Among 10 crystals of space group Cmcm, we look for a minimum direct gap of 2.90 eV within 0.20 eV, running mBJ calculations in VASP for one candidate at a time. The crystal structures come from an earlier relaxation with PBEsol. The table below lists the mean atomic mass of each candidate, which is already known.

| candidate | mean atomic mass (u) |
|---|---|
| BiPO4 | 51 |
| Ta3N5 | 77 |
| RbAuO2 | 79 |
| KAgO2 | 45 |
| Ga2O3 | 37 |
| MgHf2O5 | 58 |
| MgSeO4 | 28 |
| MgTeO4 | 36 |
| TaSbO5 | 55 |
| MgSO4 | 20 |

For crystals of space group Cmcm, earlier results show that the minimum direct gap mostly falls as the mean atomic mass rises, with a higher mean atomic mass giving a smaller minimum direct gap. This steers the search.

First we calculate TaSbO5 and obtain 3.63 eV. The result is too high, so we move to a crystal with a higher mean atomic mass: MgHf2O5, with 58 u. It gives 6.76 eV. This time the rule of thumb fails: MgHf2O5 moves the result away from the target. We keep in mind that mean atomic mass is not all that counts and go on. We are above the target and move to a higher mean atomic mass: RbAuO2, at 79 u, yields 3.02 eV. The result identifies this crystal as the one sought, which completes the search.